The search covers 12 crystals that contain tin, with the goal of a band gap of 0.659 eV to within 0.100 eV. Candidates are calculated one by one with PBEsol as implemented in CP2K 2026.2. All structures had first been relaxed using r2SCAN, and these calculations start from the relaxed geometries. Each candidate's mean atomic mass is known beforehand and appears in the following table.

| candidate | structure | mean atomic mass (u) |
|---|---|---|
| Sr2TiSnO6 | I4/m | 43.78 |
| WSnO5 | Cm | 54.65 |
| Ag3SnP7 | P2_1/m | 59.92 |
| Nb3Co3Si2GeSn | Pm | 70.30 |
| NiCu4AgSn2 | Pm | 82.27 |
| Hf3SnO8 | Cmmm | 65.18 |
| SiSnPb | P3m1 | 118.00 |
| SiGe2SnO8 | P-1 | 35.00 |
| Ni2AuPdSn2 | P4/nmm | 109.70 |
| CdSnO3 | C2/m | 55.82 |
| Hf2SiSnO8 | I-4m2 | 52.65 |
| GeSn4Te5 | R-3m | 118.55 |

Among crystals that contain tin, a higher mean atomic mass has mostly gone with a smaller band gap in earlier results, and the search makes use of this.

Starting with NiCu4AgSn2, the search obtains a band gap of 0.000 eV.

The value falls short of the target. The next choice is Nb3Co3Si2GeSn, which has a lower mean atomic mass of 70.30 u, and the calculation gives 0.000 eV.

The result lies below the target, so the search turns to CdSnO3, whose mean atomic mass of 55.82 u is lower. Its calculated value is 0.677 eV.

This is close enough to the target of 0.659 eV, and the search among the crystals ends here.